## Screening of crystals that contain oxygen for band gap

This memo describes a search among 11 crystals that contain oxygen for one with a band gap of 5.642 eV, within 0.090 eV. Candidates are calculated one by one with G0W0@PBE in VASP 6.6.1. All crystal structures had been relaxed with r2SCAN before the present calculations were made. Known values of the mean atomic mass for the candidates are as follows.

| candidate | structure | mean atomic mass (u) |
|---|---|---|
| MgZnO2 | R3m | 30.4 |
| GeSnO4 | Cmmm | 42.6 |
| TiO2 | P3_221 | 26.6 |
| Ba2ZrHfO6 | Fm-3m | 64.0 |
| Hf2SiSnO8 | Imm2 | 52.6 |
| ZnCdC2O6 | R-3 | 29.8 |
| SrTiO3 | P4mm | 36.7 |
| YAlO3 | P6_3/mmc | 32.8 |
| Si2GeO6 | C2 | 25.0 |
| Sr2MgTeO6 | Fm-3m | 42.3 |
| LaAlO3 | P3m1 | 42.8 |

Previous results for crystals that contain oxygen suggest that a higher mean atomic mass is mostly accompanied by a smaller band gap. The next candidate is chosen on this basis.

The first candidate is MgZnO2, whose band gap comes out as 3.433 eV.

To raise the result, the next crystal has a lower mean atomic mass: Si2GeO6, at 25.0 u. Its calculation gives 7.941 eV.

Drawing a straight line through the two most recent results gives a mean atomic mass of roughly 27.8 u. Among those left, TiO2 (26.6 u) is nearest and yields 5.610 eV.

This is the crystal that was sought, and the search ends.